Search among crystals of space group P-3m1 for a chosen density

The aim is to find, among 11 crystals of space group P-3m1, a crystal whose density is 4.774 g/cm³ to within 0.300 g/cm³. The density was computed with PBEsol in the unnamed plane-wave code, one candidate at a time.

We list below the mean atomic mass of all candidates, which is known beforehand.

| candidate | mean atomic mass (u) |
|---|---|
| PtTe2 | 150 |
| Al | 27 |
| V2N3 | 29 |
| CdI2 | 122 |
| Al2O3 | 20 |
| GeSb4Te4 | 119 |
| Al3Ni2 | 40 |
| BaH2 | 46 |
| Ni | 59 |
| MnO2 | 29 |
| Na2S | 26 |

In earlier results for crystals of space group P-3m1, the mean atomic mass and the density mostly rise together, so that a higher mean atomic mass goes with a higher density. We use this to pick candidates.

The search begins with Ni. Its density is 9.383 g/cm³. Too high a value calls for a lower mean atomic mass. The next candidate is Al2O3, at 20 u, and it gives 2.746 g/cm³. The value lies below the target. A crystal with a higher mean atomic mass is therefore next: Al3Ni2, whose mean atomic mass is 40 u. It gives 4.883 g/cm³. This crystal satisfies the target of 4.774 g/cm³, which ends the search.